# Search over the biaxial strain in the (11-20) plane for a target density of Co3PtSi3Ge (R3)

Using PET-OMat-S in UPET 0.3.1, we searched for the biaxial strain in the (11-20) plane at which the density of Co3PtSi3Ge (R3) came to 8.86 g/cm³, within 0.01 g/cm³. We were able to run the calculations at -0.75, 0, +0.75 and +1.5 % and at no other settings.

The search began at 0 %, with a result of 9.00 g/cm³. At this point the value was too high. From physics, stretching a crystal usually lowers its density. Following this, +1.5 % was run next and gave 8.86 g/cm³. Since this lay within the tolerance, no further runs were needed, and two runs had been made in total.